### Finding a chosen change in volume per atom among tungsten-doped crystals that contain nitrogen

Using VASP 6.6.1 with PBEsol, the change in volume per atom is calculated for one of 12 tungsten-doped crystals that contain nitrogen after another, until one comes within 0.1 % of -1.2 %. The table below lists the distance to the site's neighbours of each candidate, taken from earlier calculations.

| candidate | crystal structure | defect | mean distance to neighbours (Å) |
|---|---|---|---|
| HfTi3C3N | R3m | W-doped, cell of 32 atoms | 2.17 |
| TiNbCN | P4/mmm | W-doped, cell of 32 atoms | 2.15 |
| HfMoCN | P-6 | W-doped, cell of 36 atoms | 2.13 |
| Nb3CN2 | P-6m2 | W-doped, cell of 24 atoms | 2.20 |
| Zr3HfN4 | R-3m | W-doped, cell of 32 atoms | 2.23 |
| Zr3HfC3N | R3m | W-doped, cell of 32 atoms | 2.23 |
| Mg2MoN2Cl | P-6m2 | W-doped, cell of 24 atoms | 2.18 |
| HfTi2N3 | P-3m1 | W-doped, cell of 24 atoms | 2.19 |
| Ti4CN | Cmmm | W-doped, cell of 24 atoms | 2.08 |
| TiMoN2 | P-6m2 | W-doped, cell of 36 atoms | 2.12 |
| TaMoN2 | P-3m1 | W-doped, cell of 36 atoms | 2.17 |
| VFeN2 | P-4m2 | W-doped, cell of 32 atoms | 1.95 |

In earlier results for tungsten-doped crystals that contain nitrogen, the ones with a larger distance to the site's neighbours mostly had a smaller change in volume per atom. This serves as a guide for the search.

The search starts with W-doped TiNbCN, which gives -0.5 %.

That is too high, so the next candidate has a larger distance to the site's neighbours: W-doped Zr3HfN4, with 2.23 Å. It gives -1.2 %.

This crystal is within the tolerance, and the search is complete.